The aim was to find which of 11 films with (001) faces had an electron affinity of 5.337 eV, within 0.200 eV. The electron affinity was calculated with LDA in SIESTA, one candidate at a time.

Before the search, the mean nearest-neighbour distance of each candidate was known from earlier calculations. The values were these.

| candidate | crystal structure | film | mean nearest-neighbour distance (Å) |
|---|---|---|---|
| MgO(001) | rock salt | 10.5 Å | 2.083 |
| SiO2(001) | rutile | 4.0 Å | 1.653 |
| Mg2ZnCdO4(001) | – | 12 Å, Cd at the surface | 2.091 |
| MgGeO3(001) | Pnma | 9.9 Å | 1.902 |
| Ba2Ca3Cl10(001) | – | 10 Å, Ba at the surface | 2.709 |
| PbS(001) | rock salt | 8.8 Å | 2.858 |
| Mg2Zn3F10(001) | – | 8 Å, Mg at the surface | 1.937 |
| SrWO4(001) | I4_1/a | 11.8 Å | 1.906 |
| SnO2(001) | rutile | 8.0 Å | 2.015 |
| Ca3Mg2Cl10(001) | – | 10 Å, Mg at the surface | 2.491 |
| Hf3Si2O10(001) | – | 8 Å, Si at the surface | 1.819 |

The choice of candidates followed earlier results for films with (001) faces, in which a larger mean nearest-neighbour distance mostly came with a smaller electron affinity. The first candidate was PbS(001), with an electron affinity of 3.668 eV. The result fell short of the target, and Ca3Mg2Cl10(001), whose mean nearest-neighbour distance was 2.491 Å, was chosen for its smaller mean nearest-neighbour distance. It gave 2.596 eV. Contrary to the rule of thumb, Ca3Mg2Cl10(001) gave a result further from the target. The mean nearest-neighbour distance evidently did not decide everything, and the search continued. A result that low called for a smaller mean nearest-neighbour distance. The next candidate, MgGeO3(001), with a mean nearest-neighbour distance of 1.902 Å, gave 5.170 eV. With this result, the crystal that had been sought was found after three runs.